Screening crystals of two elements for a target maximum zone-centre phonon frequency without LO shift

Problem: find a crystal among 11 crystals of two elements with a maximum zone-centre phonon frequency without LO shift of 139 cm⁻¹, within 30 cm⁻¹. Method: calculate the maximum zone-centre phonon frequency without LO shift with r2SCAN in VASP 6.6.1, candidate by candidate. The table below lists the bulk modulus of every candidate, taken from earlier calculations.

```
candidate    structure  bulk modulus (GPa)
AlN                R3m              212.49
AlNi3       Cu3Au type              201.00
NiSe         NiAs type              125.06
NbSe         NiAs type              155.84
NbCu         CsCl type              179.58
VIr             P4/mmm              297.97
CuCl       zinc blende               57.04
SiO2              Pa-3              350.53
MoB2          P6_3/mmc              293.90
TaP          rock salt              194.71
ZrRu         CsCl type              193.14
```

Among crystals of two elements, a higher bulk modulus mostly goes with a higher maximum zone-centre phonon frequency without LO shift, according to earlier results. We use this to choose the next candidate.

Our first choice is TaP, and its maximum zone-centre phonon frequency without LO shift is 256 cm⁻¹. The value exceeds the target, which points to a crystal with a lower bulk modulus. NbSe has 155.84 GPa, and its calculation gives 234 cm⁻¹. This is too high, so the next candidate should have a lower bulk modulus: NiSe, with 125.06 GPa. It gives 212 cm⁻¹. Since the value is too high, we choose CuCl, whose bulk modulus is lower, at 57.04 GPa. Its result is 156 cm⁻¹. Its value matches the target of 139 cm⁻¹ within the tolerance, and the search stops after four runs.